Setting strain along [001] under uniaxial stress to reach a chosen volume per atom in GaSb (zinc blende)

This brief records a search for the strain along [001] under uniaxial stress that brings the volume per atom of GaSb (zinc blende) to 28.879 Å³, to within 0.020 Å³, using r2SCAN as implemented in VASP. Results can be obtained at -1.6, -0.8, 0, +0.8 and +1.6 %. Intermediate or additional settings are not available.

The run at -1.6 % returns 28.702 Å³.

At this stage the result is too low. It is known that stretching a crystal usually gives it more volume. The search therefore moves to 0 %, where the value is 28.883 Å³. The target is thereby reached within the tolerance, which ends the search after a total of two runs.